We have 10 crystals of space group P6/mmm. We look for one with a density of 8.58 g/cm³, within 0.20 g/cm³. Each candidate is calculated separately with PBE, using the unnamed plane-wave code. We start from the mean atomic mass, which is known for all candidates:

```
candidate  mean atomic mass (u)
CdS5                      45.45
Cs2H                      88.94
Mo2Sb                    104.55
Sr2HfF3                   68.45
Ca2SiC6                   20.03
Al6Pt                     51.00
TiSn2Te3                 111.35
Hf3F2                    114.69
Ge2As3                    74.01
Be2AlI                    42.98
```

What do earlier results tell us? For crystals of space group P6/mmm, the density is mostly higher when the mean atomic mass is higher. We pick candidates with this in mind.

The search begins with CdS5, which gives 3.04 g/cm³. The value falls short of the target. Next is Hf3F2, with a higher mean atomic mass, namely 114.69 u. The calculation gives 8.50 g/cm³. This crystal is the one we were looking for.